### Band gap across crystals that contain bromine: search for a target value

Which of 8 crystals that contain bromine has a band gap of 4.6 eV, within 0.2 eV? We calculate the band gap for one candidate at a time with revPBE in GPAW 26.7.0. All calculations use structures relaxed beforehand with PBEsol. For all candidates, the mean atomic mass is available beforehand, as listed below.

```
candidate   structure  mean atomic mass (u)
LiBr        rock salt                  43.4
NaBr        rock salt                  51.4
CsBrF6            R-3                  40.9
PbBr2            Pnma                 122.3
KBr         rock salt                  59.5
Cs2CuBiBr6     P4/mmm                 101.8
Li5BrCl4         Immm                  25.6
TlBiBr4          Cmmm                 122.2
```

For crystals that contain bromine, earlier results indicate that the mean atomic mass and the band gap mostly move in opposite directions. The search therefore picks candidates by their mean atomic mass.

A calculation on LiBr opens the search and returns 5.3 eV. To bring the result down toward the target, we choose a higher mean atomic mass: KBr with 59.5 u, giving 4.7 eV. This crystal matches the target of 4.6 eV, so no further candidate is needed.